**Biaxial strain in the (0001) plane needed for a given band gap in Al3GaO6 (R3)**

Question: at which biaxial strain in the (0001) plane does the band gap of Al3GaO6 (R3) reach 6.878 eV, within 0.040 eV? Calculations with HSE06@PBE in GPAW 26.7.0 answer it. The geometries come from a prior relaxation with PBEsol. Runs are possible only at the following settings: -1, 0, +1 and +2 %.

A first run at +2 % yields 6.121 eV. An extreme setting was tried first, and its value is too low. The search therefore moves to the remaining side, starting with 0 %, which yields 6.662 eV. Drawing a straight line through the last two results puts the target near -0.8 %. The run at -1 %, the nearest setting, gives 6.861 eV. The result is close enough to 6.878 eV, and the search is complete after three runs.